**Screening of crystals that contain tellurium for a target band gap**

Which of 12 crystals that contain tellurium has a band gap of 1.00 eV, within 0.08 eV? Candidates are calculated one after another with r2SCAN+D3(BJ), run in GPAW. A separate PBEsol relaxation preceded these calculations. Listed below is the mean atomic mass of each candidate, known beforehand.

| candidate | structure | mean atomic mass (u) |
|---|---|---|
| AlCuTe2 | P3m1 | 86.4 |
| MgTe | rock salt | 76.0 |
| Hg4TeSeS2 | P3m1 | 134.1 |
| Na2Li2TeO | R-3m | 33.9 |
| BaSrGa4Te8 | C2 | 108.9 |
| HgCdTe2 | P3m1 | 142.1 |
| B2Te5 | I4/m | 94.2 |
| MgZnTe2 | P-4m2 | 86.2 |
| HgZnTe2 | P3m1 | 130.3 |
| ZnTe | rock salt | 96.5 |
| Cd3TeSe2 | P-3m1 | 103.8 |
| ZnTe | zinc blende | 96.5 |

Among crystals that contain tellurium, a higher mean atomic mass has mostly gone with a smaller band gap in earlier results. The choice is guided by this.

The search starts with HgCdTe2, for which a band gap of 0.34 eV is obtained. The result is too low, so a crystal with a lower mean atomic mass is taken next: BaSrGa4Te8, with 108.9 u. It gives 0.41 eV. Too low. Next comes AlCuTe2, whose mean atomic mass is lower (86.4 u). Result: 0.00 eV. For AlCuTe2, the result went the wrong way, contrary to expectation from the mean atomic mass. Other factors evidently play a part. The search is continued. To bring the result up, Na2Li2TeO is calculated next, with a lower mean atomic mass of 33.9 u. It gives 1.13 eV. The value lies above the target. A higher mean atomic mass is therefore sought, and MgTe, at 76.0 u, gives 1.02 eV. This crystal is the one sought, and the search ends.